Tuning the band gap of HfSiO4 (I4_1md) by pressure

At which pressure does the band gap of HfSiO4 (I4_1md) reach 3.250 eV, within 0.004 eV? Calculations with LDA in VASP answer this. Calculations can be run at 0, 5, 10, 15 and 20 GPa only.

At 0 GPa the result is 3.185 eV. The result of the first run, made at an end of the range, is too low. Only settings on one side are left, and 10 GPa comes next, giving 3.229 eV. A straight line through the last two runs reaches the target at about 14.8 GPa. The nearest available setting, 15 GPa, gives 3.250 eV. This meets the target within the tolerance. The search ends after three runs.

Each run described above appears in the following table, in chronological order.

| pressure (GPa) | band gap (eV) |
|---|---|
| 0 | 3.185 |
| 10 | 3.229 |
| 15 | 3.250 |